Calculations with rev-vdW-DF2, run in VASP, are used to find the pressure that gives TiPtTe4 (P2/m) a mean nearest-neighbour distance of 2.700 Å within 0.002 Å. Runs may be made at 0, 2, 4 and 6 GPa. No other settings are possible.

At 2 GPa, the first calculation yields 2.725 Å.

It is known that pressure usually brings the atoms closer together. With the current value too high, this points to 4 GPa as the next setting, which gives 2.714 Å.

A linear estimate through the two latest runs gives about 6.5 GPa. The run at the nearest setting, 6 GPa, yields 2.701 Å.

This value meets the tolerance, and no further runs are needed.

The runs described above are tabulated here in chronological order.

| pressure (GPa) | mean nearest-neighbour distance (Å) |
|---|---|
| 2 | 2.725 |
| 4 | 2.714 |
| 6 | 2.701 |